## Searching crystals of space group P-1 for a target effective hole mass

We seek, among 10 crystals of space group P-1, a crystal whose effective hole mass equals 0.46 mₑ to within 0.04 mₑ. Each candidate is computed in turn with r2SCAN+D3(BJ) in VASP.

Earlier calculations give the band gap of each candidate, as listed below.

\begin{tabular}{lr}
\hline
candidate & band gap (eV) \\
\hline
Hg4Se3S & 1.305 \\
PCl2 & 2.608 \\
ZrHf3Se8 & 0.741 \\
Hf4TiSnS12 & 0.593 \\
PH2SeC8F3 & 1.504 \\
Hf2TeSeS2 & 0.610 \\
Sn3Se2S4 & 1.386 \\
Sn3Se4S2 & 1.124 \\
Hf3Se2S4 & 1.149 \\
Bi4Sb2Te3Se4S2 & 0.916 \\
\hline
\end{tabular}

Within crystals of space group P-1, previous results link a larger band gap mostly to a larger effective hole mass. The next candidate is chosen with this in mind.

1. The first candidate, Sn3Se4S2, gives an effective hole mass of 0.89 mₑ.
2. Next is ZrHf3Se8, whose band gap of 0.741 eV is smaller. Its result is 0.32 mₑ.
3. Linear estimation from the latest pair suggests a band gap near 0.835 eV, so Bi4Sb2Te3Se4S2 (0.916 eV) is next, yielding 0.55 mₑ.

The search concluded without a match. Based on the results obtained and the rule guiding the selection, the desired crystal should have a band gap between 0.741 eV and 0.916 eV, yet none of the remaining untried candidates falls within this range. The closest computed value, 0.55 mₑ, was found for Bi4Sb2Te3Se4S2.